Locating a chosen ionisation energy among films with (100) faces

The goal is a crystal with an ionisation energy of 5.415 eV, within 0.090 eV. The candidates are 12 films with (100) faces. We compute them one after another with PBE in GPAW with local orbitals. The crystal structures were relaxed beforehand with PBEsol.

Known values of the band gap, from earlier calculations, are listed for each candidate in the table.

```
candidate       crystal structure    film  band gap (eV)
GeO2(100)                P4_12_12   7.4 Å            2.7
TeO2(100)                P4_32_12   9.6 Å            2.6
Al4GaP5(100)                  I-4   8.6 Å            0.7
Al3SbAs2(100)                Imm2  10.3 Å            0.7
HfTiO4(100)                    C2   7.3 Å            3.1
MgZnO2(100)                Pmn2_1   9.8 Å            2.1
SiGeO4(100)                Pmn2_1   7.0 Å            0.9
Ga3As2P(100)                 Imm2   5.9 Å            0.3
Cu2GeSe3(100)                Imm2   4.0 Å            0.6
VBS4(100)                     I-4   5.1 Å            0.4
ZrHfSe4(100)                I-4m2  10.5 Å            0.4
MgZnHgTe3(100)               Imm2   8.9 Å            1.4
```

In earlier results for films with (100) faces, a larger band gap usually accompanies a higher ionisation energy. Candidates are chosen with this in mind.

We start with GeO2(100), which gives 7.358 eV.

The value lies above the target, so we move to a smaller band gap. Al4GaP5(100) has 0.7 eV and gives 5.445 eV.

The target, 5.415 eV, is thus met by this crystal. In total the search took two runs.